Volume per atom of ZrPtSi (Pnma) as a function of biaxial strain in the (001) plane

Target: a volume per atom of 16.315 Å³ ± 0.060 Å³ for ZrPtSi (Pnma). Parameter varied: biaxial strain in the (001) plane. Method: MACE-MPA-0, MACE. Only the settings -3, -1.5, 0, +1.5 and +3 % are available for the calculations.

An initial run at 0 % returns 16.593 Å³.

The current result is too high. It is known that stretching a crystal usually gives it more volume, so the search moves to -1.5 %, where the value is 16.304 Å³.

With this result inside the tolerance, the search is concluded.